# Mn2CoNiSb2 (R3m): the pressure required for a prescribed lattice parameter a

The aim was to find the pressure that brings the lattice parameter a of Mn2CoNiSb2 (R3m) to 4.0346 Å, within a tolerance of 0.0050 Å, on the basis of PBEsol calculations carried out in VASP. Runs can be carried out only at 0, 3, 6 and 12 GPa, with no intermediate settings.

The search starts at 0 GPa with a result of 4.0731 Å. With the current value too high, the choice of the next setting follows from the fact that pressure usually shortens the lattice parameters. Accordingly, 3 GPa is calculated next and yields 4.0451 Å. This moves toward the target without reaching it, and the next run, further on at 6 GPa, yields 4.0197 Å. The target of 4.0346 Å lies between the results for the neighbouring settings 3 GPa and 6 GPa, but neither result is within the tolerance. The closer of the two is 3 GPa, with 4.0451 Å, and a straight line between the two results reaches the target at about 4.2 GPa.